Candidates: 13 films with (100) faces. The ionisation energy of each is calculated in turn with PBE+D3(BJ) in SIESTA until one reaches 7.3 eV within 0.1 eV. Structural relaxation was done separately, with PBE, prior to these calculations. Known band gaps of the candidates, from earlier calculations, are as follows.

| candidate | crystal structure | film | band gap (eV) |
|---|---|---|---|
| SiGeO4(100) | P2_1 | 13.2 Å | 1.0 |
| Al2Ga3Sb5(100) | I-4m2 | 4.4 Å | 1.1 |
| CdSO4(100) | Pmn2_1 | 9.9 Å | 2.7 |
| ZnCd2Te3(100) | I-4m2 | 6.8 Å | 1.7 |
| MgZnO2(100) | Pmn2_1 | 6.6 Å | 2.3 |
| K4I2O(100) | I4/mmm | 13.4 Å | 1.2 |
| ZnSiN2(100) | Pna2_1 | 5.3 Å | 2.3 |
| Al3Ga2As5(100) | I-4m2 | 8.1 Å | 1.2 |
| GaIn2As2N(100) | I-4m2 | 4.0 Å | 0.3 |
| GeO2(100) | rutile | 9.0 Å | 1.8 |
| Ga2TeS2(100) | I4_1md | 7.2 Å | 2.0 |
| InAlN2(100) | Pna2_1 | 11.5 Å | 1.0 |
| B2Te5(100) | I4/m | 16.0 Å | 0.6 |

For films with (100) faces, earlier results show that those with a larger band gap mostly have a higher ionisation energy. The next candidate is chosen on this basis.

1. The first candidate is SiGeO4(100), with an ionisation energy of 6.8 eV.
2. Since the value falls short of the target, K4I2O(100) is chosen next for its larger band gap of 1.2 eV. Result: 2.5 eV.
3. Contrary to expectation, the result for K4I2O(100) moved away from the target. This shows that the band gap does not account for everything. The search continues from here. To raise the value, a crystal with a larger band gap is taken: CdSO4(100), at 2.7 eV. Its result is 7.3 eV.

The target of 7.3 eV is met by this crystal, and the search stops here.